# Finding the thickness of a film with (110) faces that gives InP (zinc blende) its target ionisation energy

We want the thickness of a film with (110) faces at which the ionisation energy of InP (zinc blende) comes to 5.191 eV, give or take 0.007 eV, and we are finding it with PBE in VASP. We can carry out the calculations at 4.2, 8.4, 12.6 and 16.9 Å, and at no other settings.

We started at 4.2 Å and got 5.399 eV. A value that is too high from the very end of the range narrows things down to one side. Our next run therefore used 8.4 Å, and it returned 5.237 eV. The last step helped but did not reach the target, so we continued to 16.9 Å. The result is 5.174 eV. The target sits between the values at 8.4 Å and 16.9 Å. A run at 12.6 Å, between those two, gives 5.191 eV. That is within the tolerance, so the search ends here after four runs.